Among 11 crystals that contain carbon, the aim is to find one whose density equals 9.6 g/cm³ to within 0.3 g/cm³. Candidates are calculated one after another with RPBE in SIESTA 5.4.2. The candidates and their known mean atomic mass are listed in the table below.

```
candidate     structure  mean atomic mass (u)
SiCO4                Cc                    17
TaNbC              P3m1                    95
TiTaC               R3m                    80
NaC8               Fddd                    13
Si4C               R-3m                    25
TiC         zinc blende                    30
Ta3AlSi2C5           Cm                    62
MgAlHC           P4/mmm                    16
Hf2Ta3C5           R-3m                    96
GePbC2              R3m                    76
RbC8               Fddd                    20
```

Within crystals that contain carbon, earlier results link a higher mean atomic mass to a higher density in most cases. The candidates are chosen accordingly.

1. The search starts with GePbC2, whose density comes out as 6.6 g/cm³.
2. The result lies below the target. The search therefore moves to Hf2Ta3C5, whose mean atomic mass is higher at 96 u, and obtains 13.4 g/cm³.
3. From a linear estimate, the target corresponds to a mean atomic mass of about 85 u. The search continues with TiTaC, whose mean atomic mass of 80 u is nearest, and obtains 9.6 g/cm³.

This crystal fulfils the condition, which concludes the search.